The runs below search for the pressure that gives VB2 (P6/mmm) a volume per atom of 7.63 Å³, allowing 0.02 Å³ either way. They were done with r2SCAN in VASP. The data set contains runs for 0, 5, 10 and 15 GPa, and for no other settings.

The first setting tried is 15 GPa, and the result is 7.41 Å³. At this point the value is too low. The search continues on the side given by the fact that pressure lowers the volume per atom, which leads to 5 GPa and a result of 7.64 Å³. This meets the target of 7.63 Å³ within the tolerance. The search took two runs in total.